At which biaxial strain in the (001) plane does the volume per atom of Co2AsP (Pmc2_1) come to 11.92 Å³, within 0.02 Å³? We answer this with PBEsol runs in GPAW 26.7.0. We can run the calculations only at -3.6, -2.4, -1.2 and 0 %.

The run at −2.4 % gives 11.76 Å³.

So far the value is too low, and stretching a crystal usually gives it more volume. This points to 0 % as the next setting. It gives 12.08 Å³.

The linear estimate from the last two runs points to −1.2 %. We run at −1.2 %, the closest setting we have, and get 11.92 Å³.

This is within the tolerance, so the search stops here.